To find which of 10 crystals of four elements came to a minimum direct gap of 4.04 eV, within 0.10 eV, candidates were calculated singly in GPAW with PBE0@PBE. Structural relaxation had been done beforehand with PBEsol.

For all candidates, the mean atomic mass was known beforehand:

| candidate | structure | mean atomic mass (u) |
|---|---|---|
| MgHfAl4N6 | Cm | 33 |
| Al2GeSnO6 | R3 | 34 |
| Sr2TaAlO6 | P4/mmm | 48 |
| AlGaB2N4 | P3m1 | 22 |
| YBi2ClO4 | P4/mmm | 76 |
| Zn10TeSe8S | Cm | 72 |
| KYHf2S6 | Amm2 | 68 |
| LaLuAl2O6 | I-42m | 46 |
| Zn2Al3GaO8 | R-3m | 29 |
| Na6BiSbO8 | P2 | 37 |

For crystals of four elements, earlier results indicated that the minimum direct gap was mostly smaller where the mean atomic mass was higher. This rule guided the search.

The calculation for Al2GeSnO6, the starting candidate, gave 3.76 eV. A candidate with a lower mean atomic mass was needed because the result was too low. Zn2Al3GaO8, with 29 u, gave 6.24 eV. From the last two results, a straight line gave a mean atomic mass of about 33 u for the target. MgHfAl4N6, at 33 u, was the nearest remaining crystal and gave 5.91 eV. After three runs, the search ended without a match. The results so far and the rule that guided the search placed the mean atomic mass of the wanted crystal between 33 u and 34 u, but none of the untried candidates fell in that range. The closest result was that of Al2GeSnO6, at 3.76 eV.